### Finding a prescribed effective electron mass within crystals that contain tin

Using PBE in SIESTA, we calculate the effective electron mass of one candidate after another from 13 crystals that contain tin until one comes within 0.030 mₑ of 0.631 mₑ.

The following table shows the minimum direct gap of the candidates, as found in earlier calculations.

```
candidate,minimum direct gap (eV)
Ba2SrZr2SnO9 (P3m1),4.004
ZrSn2Pb3O9 (Cmm2),2.369
Zn4SiSnO8 (P2/m),1.650
CaZr2SnO6 (P4/mmm),2.593
ZnSnTeSe (P3m1),0.948
Cs4HfSnI12 (R-3m),0.392
CaSc2SnO6 (R-3),3.687
SiSn3C4 (P-43m),1.711
SrCaSn2O6 (P4/mmm),1.468
BaZrSnPbO6 (Pmm2),2.574
Ge2SnN4 (R3m),0.373
Sr2HfSnO6 (Fm-3m),3.521
BaTi2SnO6 (Fm-3m),1.653
```

Within crystals that contain tin, earlier calculations suggest that a larger minimum direct gap usually comes with a larger effective electron mass. That tendency guides which candidate is tried next.

The search begins with ZnSnTeSe, for which the calculation gives 0.401 mₑ.

That is too low, so the next candidate is a crystal with a larger minimum direct gap: ZrSn2Pb3O9, whose minimum direct gap is 2.369 eV. It gives 0.481 mₑ.

As the result lies below the target, the next choice is Sr2HfSnO6, with a larger minimum direct gap of 3.521 eV. It gives 0.341 mₑ.

With Sr2HfSnO6 the value moved in the wrong direction, which shows that minimum direct gap does not decide everything. The search continues. As the result lies below the target, the next choice is Ba2SrZr2SnO9, with a larger minimum direct gap of 4.004 eV. It gives 0.815 mₑ.

From the last two results, a straight line suggests a minimum direct gap of about 3.817 eV. The remaining candidate closest to this is CaSc2SnO6 (3.687 eV), giving 0.654 mₑ.

The result fits the target, so this is the crystal in question. In all, five runs were made.